The task is to find the isotropic strain at which Rh (fcc) has a volume per atom of 14.2 Å³, to within 0.1 Å³. The calculations use r2SCAN in the unnamed plane-wave code. The runs were limited to 0, +0.5, +1, +1.5, +2, +2.5 and +3 %, and any answer has to be chosen from among these settings.

The search starts at 0 %, and the value there is 13.7 Å³. The value so far is too low. Since a stretched lattice has more volume per atom, the next setting to try is +0.5 %, which gives 13.9 Å³.

The direction was right but the step too short. A run further on, at +1 %, gives 14.2 Å³. Since this lies within the tolerance, the search is finished.

For reference, the runs described in this section are listed below in the order they were performed.

| strain (%) | volume per atom (Å³) |
|---|---|
| 0 | 13.7 |
| 0.5 | 13.9 |
| 1 | 14.2 |